Which of 10 crystals that contain aluminium has a bulk modulus of 80.0 GPa, within 5.0 GPa? To find out, we calculate the bulk modulus for one candidate after another with PBE in VASP.

We start from the mean nearest-neighbour distance of each candidate, which earlier calculations provide, as shown in the following table.

| candidate | structure | mean nearest-neighbour distance (Å) |
|---|---|---|
| Al2AsP | P2_13 | 2.384 |
| YAlN2 | P4/mmm | 2.295 |
| Al4As3P | Pm | 2.443 |
| AlIn4SbP4 | Cm | 2.536 |
| Al2GaInN4 | Pm | 1.936 |
| TiAl2PbO6 | P4/mmm | 1.987 |
| Sc2AlBiO6 | R-3 | 2.024 |
| Al2Ga2P3N | Pm | 2.169 |
| ZrAlB4 | Pmmm | 1.990 |
| AlGaSbP | Pm | 2.466 |

To pick candidates, we rely on what earlier results for crystals that contain aluminium show: those with a larger mean nearest-neighbour distance mostly have a lower bulk modulus.

A first calculation for AlIn4SbP4 gives a bulk modulus of 55.2 GPa. Below target. A candidate with a smaller mean nearest-neighbour distance is taken: Al4As3P, mean nearest-neighbour distance = 2.443 Å, giving 63.7 GPa. The linear estimate from the last two results is a mean nearest-neighbour distance of about 2.265 Å, so we take YAlN2, whose mean nearest-neighbour distance of 2.295 Å is nearest among those left. It gives 173.2 GPa. A straight line through the last two results puts the target at a mean nearest-neighbour distance of about 2.421 Å. Of the remaining candidates, Al2AsP comes nearest with 2.384 Å, and it gives 71.7 GPa. The search is closed without a match. In the course of four runs, the computed results and the search rule together indicated that the crystal we want should have a mean nearest-neighbour distance between 2.295 Å and 2.384 Å, yet none of the candidates still left to try has a mean nearest-neighbour distance in that span. The closest we came was with Al2AsP, at 71.7 GPa.